## Screening films that contain selenium for a target ionisation energy

Which of 11 films that contain selenium has an ionisation energy of 5.48 eV, within 0.02 eV? To find out, the ionisation energy is calculated with PBEsol in the unnamed code, one candidate at a time.

The following table lists the mean nearest-neighbour distance of the candidates, known from earlier calculations.

```
candidate         crystal structure                     film  mean nearest-neighbour distance (Å)
Zn4TeSe2S(11-20)               P3m1                    6.0 Å                                2.368
Zn4CdTe4Se(100)                Imm2                    4.3 Å                                2.508
TaInSe2S2(001)               P2_1/c                    6.3 Å                                2.405
Cd2TeSe(11-20)                 P3m1                    8.9 Å                                2.636
ZnHgSe2(100)                      –  11 Å, Se at the surface                                2.450
Ag2SiSe3(010)                Cmc2_1                   10.8 Å                                2.359
InHgPSe(11-20)                  R3m                   12.6 Å                                2.518
SnPb4Se5(11-20)                R-3m                    4.3 Å                                2.791
Hg2SeS(11-20)                  P3m1                   10.6 Å                                2.536
Ge2PbSe3(001)                     –   9 Å, Ge at the surface                                2.800
Zn2SeS(010)                      Cm                    5.8 Å                                2.304
```

The search is guided by earlier results for films that contain selenium, in which a larger mean nearest-neighbour distance usually came with a lower ionisation energy.

For Zn2SeS(010), the first candidate, the result is 5.82 eV.

The value is above the target, so the next choice is Zn4CdTe4Se(100), with a larger mean nearest-neighbour distance of 2.508 Å, and it gives 5.44 eV.

That is too low, so the next candidate should have a smaller mean nearest-neighbour distance: ZnHgSe2(100), at 2.450 Å. It gives 5.48 eV.

This is the crystal the search was looking for, found after three runs.